# Exercise: the biaxial strain in the (11-20) plane that gives Al2Ga2SbAs3 (R3m) a chosen mean nearest-neighbour distance

Problem: for Al2Ga2SbAs3 (R3m), which biaxial strain in the (11-20) plane brings the mean nearest-neighbour distance to 2.535 Å within 0.002 Å? Each trial is a PET-OMat-S calculation in UPET 0.3.1. The search is restricted to 0, +1.5, +3 and +4.5 %, since no other settings can be run.

We begin at 0 % and obtain 2.524 Å. The value is too low. We know that stretching a crystal usually moves its atoms apart, so +3 % is the setting to try, and it yields 2.546 Å.

A straight line through the last two runs reaches the target at about +1.5 %. The nearest available setting is +1.5 %, which gives 2.536 Å. The result meets the target 2.535 Å within the tolerance, so no further run is needed.